# Finding the strain along [110] under uniaxial stress that gives HfSnO4 (P-42_1m) a chosen volume per atom

We asked at which strain along [110] under uniaxial stress the volume per atom of HfSnO4 (P-42_1m) reaches 12.43 Å³, to within 0.03 Å³, and answered this with PBEsol calculations in VASP 6.6.1. Runs could be performed only at -3, -1.5, 0, +1.5 and +3 %.

A first run at +3 % gives 12.58 Å³.

At this point the value is too high. It is known that stretching a crystal usually gives it more volume. Following this, we chose +1.5 %, which gives 12.44 Å³.

This is within the tolerance of the target, and the search ends here.